Among 9 crystals that contain ruthenium we look for a crystal whose formation energy is 0.4401 eV/atom to within 0.0400 eV/atom. Each candidate is calculated separately with PBEsol, using VASP 6.6.1.

The mean atomic mass of each candidate is already known and listed below.

<table>
<tr><th>candidate</th><th>structure</th><th>mean atomic mass (u)</th></tr>
<tr><td>Ni2RuGe</td><td>Heusler</td><td>72.77</td></tr>
<tr><td>SrCaRuO4</td><td>I4mm</td><td>41.82</td></tr>
<tr><td>NiPtRu2</td><td>Pmmm</td><td>113.98</td></tr>
<tr><td>Co2Ag3Ru</td><td>P2/m</td><td>90.42</td></tr>
<tr><td>Al3CoRu2</td><td>Cmmm</td><td>57.00</td></tr>
<tr><td>AgRu5WMo</td><td>Amm2</td><td>111.63</td></tr>
<tr><td>Cr3RuAs4</td><td>P2/m</td><td>69.59</td></tr>
<tr><td>Al5Co4Ru</td><td>P4/mmm</td><td>47.17</td></tr>
<tr><td>Ru2O3</td><td>R-3c</td><td>50.03</td></tr>
</table>

Earlier results for crystals that contain ruthenium show that those with a higher mean atomic mass mostly have a higher formation energy. This guides the choice of candidates.

For Cr3RuAs4, chosen first, the result is −0.1410 eV/atom. The last value is too low. Choosing a higher mean atomic mass leads to Ni2RuGe, with a mean atomic mass of 72.77 u, which gives 0.0605 eV/atom. Since the value falls short of the target, we turn to a crystal with a higher mean atomic mass, Co2Ag3Ru (90.42 u). Its result is 0.4605 eV/atom. With a result this close to 0.4401 eV/atom, this crystal is the one looked for, and the search is complete.